Tuning the strain normal to the plane of In3Au4Sn (Pmm2) by biaxial strain in the (010) plane

The workflow varies the biaxial strain in the (010) plane for In3Au4Sn (Pmm2). It stops when the calculated strain normal to the plane is within 0.500 % of 2.920 %. All runs use PBE in VASP 6.6.1. Calculations are restricted to the settings -3, -1.5, +1.5 and +3 %.

The first run is at +3 %. It gives -4.532 %. The current value is too low. It is known that a crystal that is stretched in a plane usually gets thinner across it. The search therefore moves to -1.5 %, which gives 2.636 %. The target of 2.920 % is reached within the tolerance. The search stops after two runs.